Target: a band gap of 1.204 eV for TiWO5 (I4mm), within 0.006 eV. The setting varied is pressure, and the band gap is calculated with r2SCAN using VASP. All geometries come from an earlier relaxation with LDA. Runs are available only at 0, 1.5, 3 and 6 GPa.

At 0 GPa, the starting point, the result is 1.089 eV. The first run used the setting at one end of the range, and its value came out too low. Only settings on one side remain, so 3 GPa is next. It gives 1.143 eV. Drawing a straight line through the last two results puts the target near 6.4 GPa. At 6 GPa, the nearest setting available, the result is 1.202 eV. This lies within tolerance of the target of 1.204 eV, and the search ends after three runs.